We're searching for the number of layers that gives BN (R3m) a minimum direct gap of 5.5 eV, plus or minus 0.1 eV, by running r2SCAN+rVV10 in VASP 6.6.1 at several settings. Runs exist for 1, 2, 3 and 4 layers. Those are the only settings we can pick from.

The first run, at 3 layers, gives 5.1 eV. That's too low, but one run doesn't tell us which way to go, so we try 1 layer next. It gives 5.4 eV. So the result falls within the tolerance, and the search is finished after two runs.